At which biaxial strain in the (0001) plane does the minimum direct gap of MoSe2 (P6_3/mmc) reach 1.275 eV, within 0.020 eV? We answer this with LDA calculations in CP2K. The choice of settings is limited to 0, +1.2, +2.4 and +3.6 %.

At +3.6 %, the first calculation yields 1.185 eV. The first result, taken at an end of the range, was too low. This leaves only one direction open. Running with +1.2 % gives 1.393 eV. Fitting a straight line to the last two results puts the target near +2.6 %. The run at +2.4 %, the nearest setting, gives 1.284 eV. This falls within the tolerance. The search is complete after three runs.